Task: find which of 10 crystals that contain fluorine has a band gap of 2.825 eV, within 0.200 eV. The band gap is calculated for one candidate at a time with r2SCAN+D3(BJ) in GPAW. The volume per atom of each candidate is known from earlier calculations and is listed below.

| candidate | volume per atom (Å³) |
|---|---|
| CsAgF2 (P4/mmm) | 20.97 |
| CsNaF2 (P4/mmm) | 21.83 |
| BaCuTeF (P4/nmm) | 22.57 |
| NaHF2 (R-3m) | 11.48 |
| RbBe2BO3F2 (R32) | 12.10 |
| SrBiS2F (P4/nmm) | 22.63 |
| TiN2O6F2 (P-3m1) | 10.65 |
| TiAs2O6F2 (P-3m1) | 13.56 |
| LiBe2BO3F2 (R32) | 8.81 |
| TiP2O6F2 (P-3m1) | 12.41 |

In earlier results for crystals that contain fluorine, volumes per atom and band gaps mostly moved in opposite directions: a larger volume per atom, a smaller band gap. This trend guides the selection here. The search begins with CsAgF2, for which the result is 1.950 eV. The result is too low. TiP2O6F2, with a smaller volume per atom (12.41 Å³), follows and gives 2.791 eV. This crystal meets the target, and no further candidates need to be checked.